The task is to find, among 10 crystals that contain sulfur, one with a Young's modulus of 70.4 GPa to within 1.0 GPa. Candidates are calculated one by one with MACE-MPA-0+D3(BJ) in MACE 0.3.16. The formation energy of each candidate is known from earlier calculations and is listed below.

```
candidate    structure  formation energy (eV/atom)
Zn5HgS6             Pm                     -0.7456
ZnBe3TeSe2S         Cm                     -0.6434
Y2GaInS6         P-6m2                     -1.3706
Sb8TeSe5S6          Pm                     -0.3117
HfTiSn2S8         C2/m                     -1.0094
Zr2Hf3Se7S3       P3m1                     -1.4580
TiSn3Se5S3        P3m1                     -0.6231
Ga2In2Te3S         R3m                     -0.3415
GeSn3Se3S5          Pm                     -0.4236
Y4As2S3          P-6m2                     -1.6332
```

The choice is guided by earlier results for crystals that contain sulfur, in which a higher formation energy is mostly accompanied by a lower Young's modulus.

The first candidate is TiSn3Se5S3, with a Young's modulus of 46.6 GPa.

The value lies below the target, so Y2GaInS6, whose formation energy of -1.3706 eV/atom is lower, is calculated next, giving 47.0 GPa.

With the result below the target, Y4As2S3 follows, having a formation energy of -1.6332 eV/atom, which is lower. Its result is 69.8 GPa.

With the target of 70.4 GPa met within the tolerance, the search ends here, after three runs, with this crystal.